Biaxial strain in the plane normal to [110] needed to reach a target band gap for MgO (rock salt)

For MgO (rock salt), runs with PBEsol in the unnamed code search for the biaxial strain in the plane normal to [110] that brings the band gap to 4.78 eV, within 0.02 eV. At settings other than -2.34, -1.63, 0 and +1.98 %, no runs can be done.

At -2.34 %, the first run gives 4.82 eV.

Too high: that was the outcome of the first run, made at the end of the available range. With the search now confined to one side, 0 % is tried next and gives 4.62 eV.

A straight line through the last two runs reaches the target at about -1.87 %. The nearest available setting, -1.63 %, gives 4.77 eV.

The target of 4.78 eV is met within the tolerance, and the search is complete after three runs.

Below, the runs appear in the sequence in which they were carried out.

```
strain (%)  band gap (eV)
-2.34                4.82
0                    4.62
-1.63                4.77
```